For Al2Ga3InN6 (Cm), we look for the biaxial strain in the (010) plane that gives a volume per atom of 12.230 Å³ (within 0.050 Å³). Calculations with PET-OMat-S in UPET will tell us. The available settings are -3, -1.5, 0, +1.5 and +3 %. No values in between can be computed here.

The first run is at +3 %. It gives 12.542 Å³. Physics tells us that stretching a crystal usually gives it more volume. The value is too high, so we step to 0 %. The result is 12.001 Å³. A linear estimate gives about +1.3 %. We pick +1.5 %, the closest available setting. The run gives 12.263 Å³. The result lies within the tolerance. The search is over after three runs.